The search covers 13 crystals with the rutile structure, and ends when a candidate with a formation energy of -2.6754 eV/atom, within 0.1000 eV/atom, is found. Each RPA@r2SCAN calculation is done in VASP. Before these calculations, the structures had been relaxed using r2SCAN. The table below gives the known mean atomic mass of every candidate.

| candidate | mean atomic mass (u) |
|---|---|
| RuO2 | 44.4 |
| CoGe2 | 68.1 |
| IrO2 | 74.7 |
| WO2 | 71.9 |
| RuS2 | 55.1 |
| TiS2 | 37.3 |
| VO2 | 27.6 |
| IrS2 | 85.4 |
| TiSe2 | 68.6 |
| RuSe2 | 86.3 |
| TiO2 | 26.6 |
| NbO2 | 41.6 |
| CaF2 | 26.0 |

For crystals with the rutile structure, previous results suggest that the formation energy is mostly higher when the mean atomic mass is higher, and the candidates are chosen with this in mind.

First, IrO2 is calculated: -0.7983 eV/atom. Too high, so NbO2 is chosen next for its lower mean atomic mass of 41.6 u. Its result is -2.6181 eV/atom. The search is complete after two runs, as this is the crystal sought.